We want to find the strain along [100] under uniaxial stress at which TaAlS4 (Cmmm) has a volume per atom of 19.460 Å³, give or take 0.030 Å³. To get there we run PBEsol calculations in GPAW 26.7.0. Keep in mind that runs are possible only at -2, -1, 0, +1 and +2 %, and at no other setting.

The first run is at +2 %, and it gives 19.689 Å³. Here the physics tells us where to go: stretching a crystal usually gives it more volume. Our value is too high, so we step to +1 % and get 19.548 Å³. A straight line through the two most recent points crosses the target at about +0.4 %. Running at the nearest setting, 0 %, gives 19.409 Å³. The settings 0 % and +1 % are next to each other, and the target of 19.460 Å³ falls between their results. Neither is close enough. The better of the two is 0 %, giving 19.409 Å³. If we join the two results with a straight line, it reaches the target at about +0.4 %.